### Pressure needed for a chosen minimum direct gap in ScGa2InO6 (P3m1)

We look for the pressure at which ScGa2InO6 (P3m1) has a minimum direct gap of 2.11 eV. A deviation of up to 0.01 eV is accepted. Each run is a PBEsol calculation with VASP 6.6.1. Runs can be done at 0, 2, 4 and 6 GPa and nowhere else. Any answer has to come from one of these settings.

We start at 6 GPa. The result is 2.18 eV. Run one sat at the edge of the available settings. The value it gave was too high. So the search can only move one way from here. Next up is 2 GPa, which gives 2.03 eV. A straight line through the last two runs reaches the target at about 4.1 GPa. The nearest available setting is 4 GPa, which gives 2.11 eV. The result falls within the tolerance. The search is done, with three runs in total.

The table below lists every run described above, in the order it was made.

```
pressure (GPa)	minimum direct gap (eV)
6	2.18
2	2.03
4	2.11
```